# Searching over the pressure for a chosen density of TlBiS2 (R-3m)

Here the goal is a density of 7.344 g/cm³ for TlBiS2 (R-3m), within 0.010 g/cm³, and the setting to vary is pressure. All runs use r2SCAN in VASP. Settings other than 0, 0.5, 1, 1.5 and 2 GPa could not be run, so only those values are covered.

At 0 GPa, the first calculation comes out at 7.261 g/cm³. So far the result is too low, and pressure raises the density. That points to 1 GPa, and running it gave 7.414 g/cm³. The last two results, joined by a straight line, hit the target at roughly 0.54 GPa. So next is 0.5 GPa, giving 7.339 g/cm³. That matches 7.344 g/cm³ within tolerance, so the search is done.